How to set the pressure so that ScN (rock salt) reaches a chosen density

The question is at which pressure the density of ScN (rock salt) reaches 4.460 g/cm³, within 0.006 g/cm³. I answered it with PBEsol calculations in Quantum ESPRESSO 7.5. The choice is limited to 0, 1.5, 3 and 6 GPa, so any answer has to be one of those.

The first run, at 1.5 GPa, gives 4.430 g/cm³. The value so far is too low. Since pressure raises the density, the next setting to try is 3 GPa, and that gives 4.460 g/cm³. That is within the tolerance, so the search stops here.